Goal: a formation energy of -2.4549 eV/atom, within 0.0800 eV/atom, among 9 crystals of space group P31m that contain oxygen. Method: PBE in VASP 6.6.1, applied to one candidate after another.

The volume per atom of every candidate is known from earlier calculations. Here they are.

| candidate | volume per atom (Å³) |
|---|---|
| ZnBe5O6 | 7.771 |
| K6SO5 | 20.900 |
| Li4CS6O | 15.788 |
| LuY2Bi3O9 | 14.662 |
| Na2SO | 17.991 |
| Zn5CuO6 | 12.359 |
| Mg5ZnO6 | 12.190 |
| Li4Se6CO | 18.678 |
| Na2SeO | 20.163 |

Earlier results for crystals of space group P31m that contain oxygen show a trend. Those with a larger volume per atom mostly have a higher formation energy. We use this to guide the choice.

We start with Li4CS6O. The result is -0.4544 eV/atom. We are above the target. We pick a crystal with a smaller volume per atom. That is ZnBe5O6, with 7.771 Å³, and it gives -2.4985 eV/atom. This is the crystal we wanted. No further candidates are needed.